### Pb4SeS3 (Pmmm): lattice parameter a controlled by share of S replaced by Te

We look for the share of S replaced by Te that brings the lattice parameter a of Pb4SeS3 (Pmmm) to 4.375 Å, within 0.010 Å, using PBEsol calculations in CP2K 2026.2. Runs are possible only at the following settings: 0, 33.3, 66.7 and 100 %.

The first run, at 100 %, gives 4.558 Å. The value from the first run, taken at an end of the range, is too high. This leaves the settings on one side only, and 66.7 % comes next, giving 4.478 Å.

Drawing a straight line through the last two results puts the target near 24 %. The run at 33.3 %, the nearest setting, gives 4.378 Å. The target 4.375 Å is met within the tolerance, and the search ends.

The runs above, listed in the order in which they were carried out:

```
share replaced (%)  a (Å)
100                 4.558
66.7                4.478
33.3                4.378
```